This search runs through 11 crystals of space group I4/mmm, one PBEsol calculation in Quantum ESPRESSO at a time, until an effective electron mass of 0.26 mₑ, within 0.02 mₑ, turns up.

Earlier calculations already give the band gap of each candidate, listed below.

```
candidate	band gap (eV)
SiO2	5.40
Ba4ZrTiSn2O12	2.15
Cd3Br4F2	1.70
AlIn4N5	0.34
NaLi4F5	7.85
SrO2	2.79
Li3Cl2F	6.02
CsLi2CuO2	2.21
Zn2CdBr4F2	1.45
Ca2ZnCl2O2	1.93
CsAuI2Cl	0.45
```

For crystals of space group I4/mmm, earlier results link the two properties: where the band gap is larger, the effective electron mass is mostly larger too. That pattern steers the search.

The first candidate is Ba4ZrTiSn2O12, and its effective electron mass comes out at 0.31 mₑ.

Too high. We turn to Cd3Br4F2, whose band gap is smaller at 1.70 eV, and obtain 0.26 mₑ.

With 0.26 mₑ, Cd3Br4F2 hits the target of 0.26 mₑ. The search takes two runs.